Dependence of the mean nearest-neighbour distance of SiGe (wurtzite) on the strain along [11-20] under uniaxial stress

The question is at which strain along [11-20] under uniaxial stress the mean nearest-neighbour distance of SiGe (wurtzite) reaches 2.409 Å, within 0.002 Å. Calculations with PW91 in GPAW provide the answer. Only the settings -4.5, -3, -1.5 and 0 % can be examined, as the runs are restricted to these values.

The first calculation, at -3 %, gives 2.396 Å. Because stretching a crystal usually moves its atoms apart, a result that is too low points to the side of the range where 0 % lies, and the run at that setting gave 2.423 Å. According to a linear estimate from the last two runs, the target lies near -1.6 %. At -1.5 %, the nearest setting available, the calculation yields 2.409 Å. This lies within the tolerance, and the search ended there.